The aim is to find the pressure at which the lattice parameter a of InCuSn (P4mm) reaches 3.15 Å, to within 0.01 Å. This is answered with PBEsol calculations in GPAW. Runs may be carried out at 0, 1, 2 and 4 GPa, and at no other settings.

The first run, at 0 GPa, gives 3.18 Å. It is known that pressure usually shortens the lattice parameters. With the present value too high, the search therefore moves to 2 GPa, which returns 3.15 Å. The target is reached to within tolerance, and the search ends.